## The transverse speed of sound of crystals that contain gallium and the search for a target value

This section identifies which of 12 crystals that contain gallium has a transverse speed of sound of 2.72 km/s, within 0.05 km/s. We calculated candidates one by one with PET-OMAD-S in UPET. Earlier calculations provide the mean nearest-neighbour distance for all candidates. The table lists them.

```
candidate          mean nearest-neighbour distance (Å)
AlGa4Sb5 (I-4m2)                                  2.65
GaF3 (R-3c)                                       1.90
AlGaIn2Sb4 (P3m1)                                 2.70
GaPt6As (P4/mmm)                                  2.75
BaAl2Ga2 (Fmmm)                                   2.81
MgZrGaRu (F-43m)                                  2.78
GaIn3As2P2 (Pm)                                   2.49
Ga2BAs3 (P3m1)                                    2.26
Ga4Cu2P2Se3S (C2)                                 2.33
GaAgTe2 (I-42d)                                   2.67
Ga6InSb7 (R3m)                                    2.66
Ga3AsP2 (P3m1)                                    2.37
```

The choice of candidates followed a trend from earlier results for crystals that contain gallium. In these, the transverse speed of sound mostly falls as the mean nearest-neighbour distance rises.

AlGaIn2Sb4 was calculated first. It gives 2.03 km/s.

The result falls short of the target. Ga3AsP2, with its smaller mean nearest-neighbour distance of 2.37 Å, gives 3.04 km/s.

A straight line through the last two results points to a mean nearest-neighbour distance near 2.47 Å. The nearest candidate left is GaIn3As2P2 (2.49 Å), and it gives 2.38 km/s.

The search ends here with no result. The mean nearest-neighbour distance sought lies between 2.37 Å and 2.49 Å, as follows from the computed values and the search rule. None of the uncomputed candidates falls in this window. The closest result remains that of Ga3AsP2, at 3.04 km/s, against a target of 2.72 km/s.